The target is a substitution energy of -0.7 eV, within 0.1 eV, among 14 bromine-doped crystals that contain sulfur. Each candidate is calculated separately with SevenNet-l3i5+D3(BJ) in SevenNet.

Earlier calculations supply the following values of distance to the site's neighbours:

| candidate | crystal structure | defect | mean distance to neighbours (Å) |
|---|---|---|---|
| Hf2Se3S | P3m1 | Br-doped, cell of 24 atoms | 2.78 |
| WMo3Se4S4 | R3m | Br-doped, cell of 24 atoms | 2.56 |
| Sb2Te2S | R3m | Br-doped, cell of 35 atoms | 3.07 |
| CuInS2 | P-4m2 | Br-doped, cell of 32 atoms | 2.78 |
| SnSeS | P3m1 | Br-doped, cell of 27 atoms | 2.90 |
| Sn2SeS3 | R-3m | Br-doped, cell of 24 atoms | 2.89 |
| Zr2Hf3Se7S3 | P3m1 | Br-doped, cell of 45 atoms | 2.82 |
| AlPS4 | P222 | Br-doped, cell of 24 atoms | 2.69 |
| W3MoS8 | Pmm2 | Br-doped, cell of 24 atoms | 2.59 |
| Al4TeSe2S | P3m1 | Br-doped, cell of 32 atoms | 2.59 |
| MoS2 | P6_3/mmc | Br-doped, +0.75% biaxial strain in the (0001) plane, cell of 24 atoms | 2.57 |
| Ga8Se5S3 | Cm | Br-doped, cell of 32 atoms | 2.65 |
| Ga3InS4 | P3m1 | Br-doped, cell of 32 atoms | 2.76 |
| WSeS | P-6m2 | Br-doped, cell of 48 atoms | 2.58 |

Earlier results for bromine-doped crystals that contain sulfur show that those with a larger distance to the site's neighbours mostly have lower values of substitution energy. This guides the choice.

The first result, for Br-doped W3MoS8, is 0.8 eV.

This is more than the target, which points toward a larger distance to the site's neighbours. Br-doped SnSeS, with 2.90 Å, gives -0.7 eV.

Being close enough to -0.7 eV, this crystal ends the search.